### Adjusting biaxial strain in its plane in ZrSeS (single layer) until the band gap matches the target

Question for this entry: at which biaxial strain in its plane does the band gap of ZrSeS (single layer) come to 2.04 eV (within 0.04 eV)? I answer it with GLLB-SC runs in GPAW. Before these runs, the structures were relaxed with r2SCAN. My runs have to be done at one of -1.5, 0, +1.5 and +3 %.

At 0 % the result is 1.77 eV. That is too low, and one run does not tell me which way to go, so I made a second run at -1.5 %. It gives 1.49 eV. By a straight line through the last two results, the target lies at about +1.4 %. I ran the nearest setting, +1.5 %, and got 2.04 eV. Close enough to 2.04 eV. Search done.